Screening of crystals of space group Pbam for a target band gap

The aim was to identify, among 14 crystals of space group Pbam, a crystal whose band gap equals 2.969 eV to within 0.070 eV. Calculations at the PBEsol level were run with VASP for one candidate at a time. The candidates are listed below together with their formation energy, taken from earlier calculations.

| candidate | formation energy (eV/atom) |
|---|---|
| Cs2HgS2 | -0.8837 |
| Al2Ga2Bi2S9 | -0.6344 |
| Mg2SnO4 | -2.3511 |
| Tl4PbI6 | -0.7696 |
| Ta2O5 | -2.8089 |
| BaTa2O6 | -3.0871 |
| K4PbI6 | -1.3854 |
| Sr2Mn2O5 | -2.3457 |
| Zn2SnO4 | -1.5814 |
| Ca2SnO4 | -2.6103 |
| Ge2SnO4 | -1.3979 |
| Mg2SiO4 | -2.8089 |
| K4SnI6 | -1.3523 |
| Zn2SiO4 | -1.9839 |

In earlier results for crystals of space group Pbam, candidates with a higher formation energy mostly showed a smaller band gap. The search is directed accordingly.

A first calculation for Ca2SnO4 gave 2.845 eV.

The value falls short of the target. Accordingly, Ta2O5, whose formation energy is lower at -2.8089 eV/atom, was calculated next and yielded 2.938 eV.

This crystal is therefore the one that was sought, and the search is ended.